For ZnGeN2 (R3m), the aim is to find the biaxial strain in the (0001) plane at which the mean nearest-neighbour distance comes to 1.8652 Å within 0.0010 Å. Calculations with LDA, carried out in VASP 6.6.1, settle the matter. Runs are possible at no settings other than -1.6, -0.8, 0, +0.8 and +1.6 %, so the question can be answered only to within the spacing of this set.

A first calculation at 0 % yields 1.8594 Å. It is known that stretching a crystal usually moves its atoms apart. With the current value too low, this fixes the side on which the search must continue, and the run with +0.8 % returned 1.8653 Å. With this value inside the tolerance, the search comes to an end.